**A crystal of specified defect formation energy from point defects in crystals that contain zinc**

The 11 point defects in crystals that contain zinc are searched for a defect formation energy of -0.80 eV, within 0.10 eV, by calculating one candidate at a time with PET-MAD-S 1.6 in UPET.

Earlier calculations provide the maximum shift of a host atom of every candidate, listed below.

| candidate | crystal structure | defect | max. shift of a host atom (Å) |
|---|---|---|---|
| Zn3P2 | P4_2/nmc | P vacancy (site 3 of 3), cell of 39 atoms | 0.37 |
| Zn2SeS | P-4m2 | S-on-Se antisite, cell of 32 atoms | 0.08 |
| ZnS | P6_3mc | S vacancy (site 1 of 2), cell of 31 atoms | 0.61 |
| ZnHg2Te3 | C2 | Hg-on-Zn antisite, −2% biaxial strain in the (100) plane, cell of 24 atoms | 0.20 |
| MgZn2S3 | I-4m2 | Cu interstitial, cell of 31 atoms | 0.09 |
| ZnCd2HgSe4 | P3m1 | Se vacancy (next to 1 Cd and 3 Hg), cell of 31 atoms | 1.11 |
| Cu2ZnSnS4 | I-4 | S-on-Sn antisite, cell of 32 atoms | 0.25 |
| Zr6ZnSb2 | P-62m | H interstitial, cell of 28 atoms | 0.06 |
| ZnPt3 | Cu3Au type | Pt vacancy, cell of 31 atoms | 0.10 |
| ZnCdTeSe | P3m1 | Cd vacancy, cell of 35 atoms | 0.22 |
| ZnCdTe2 | R3m | Zn vacancy, cell of 27 atoms | 0.27 |

Earlier results for point defects in crystals that contain zinc show that a larger maximum shift of a host atom mostly goes with a higher defect formation energy. This guides the choice among the candidates. For the Zn vacancy in ZnCdTe2, the first candidate, the defect formation energy is 2.35 eV. This is too high, so a crystal with a smaller maximum shift of a host atom comes next: the H interstitial in Zr6ZnSb2, with 0.06 Å. It gives -0.75 eV. The target of -0.80 eV is met by the H interstitial in Zr6ZnSb2, with -0.75 eV, after two runs.